For CrW2MoN4 (P-3m1), we need the strain along [0001] under uniaxial stress at which its volume per atom comes to 9.830 Å³ within 0.007 Å³. We find it with SevenNet-0 runs in SevenNet. The available settings are -3, -2, -1 and 0 %, and runs are limited to these.

Starting at 0 %, the calculation yields 9.924 Å³.
The value so far is too high. Since stretching a crystal usually gives it more volume, the next run uses -2 %, which gives 9.831 Å³.
This lies within the tolerance of the target, so the search ends after two runs.